This part searches for a value of the pressure that brings the mean nearest-neighbour distance of CuAgCl2 (R3m) to 2.3566 Å. Results within 0.0060 Å count as a match. The method is PBE, and the program is Quantum ESPRESSO. The calculations can only be done at 0, 1.5, 3 and 6 GPa.

The search begins at 0 GPa. Here the result is 2.3899 Å.

So far the result is too high. Since pressure usually brings the atoms closer together, the next setting should be 1.5 GPa. The run with 1.5 GPa gives 2.3569 Å. This result is within the tolerance of the target. The search ends here.